Finding a wanted maximum zone-centre phonon frequency without LO shift among crystals of space group Cmcm that contain oxygen

Among 12 crystals of space group Cmcm that contain oxygen, I look for one with a maximum zone-centre phonon frequency without LO shift of 736 cm⁻¹, allowing 9 cm⁻¹ either way. Each candidate is calculated separately with r2SCAN in the unnamed plane-wave code. For each candidate, the mean nearest-neighbour distance is known from earlier calculations and is given here.

```
candidate  mean nearest-neighbour distance (Å)
CaTeO4                                    1.90
Zr3N2O3                                   2.11
CrAg2O4                                   1.83
CaSeO4                                    1.76
MgSiO3                                    1.84
MgSeO4                                    1.70
Hf3N2O3                                   2.09
CaSO4                                     1.62
MgGeO3                                    1.93
CdSeO4                                    1.74
Na2WO4                                    1.92
Na2MoO4                                   1.92
```

For crystals of space group Cmcm that contain oxygen, earlier results suggest that the maximum zone-centre phonon frequency without LO shift is mostly lower where the mean nearest-neighbour distance is larger. I let this guide the search.

For CaTeO4, the first crystal I calculate, the result is 843 cm⁻¹.

The result lies above the target. Next I take Hf3N2O3, with a larger mean nearest-neighbour distance of 2.09 Å, and obtain 733 cm⁻¹.

This crystal meets the requirement, so no further candidates need to be checked.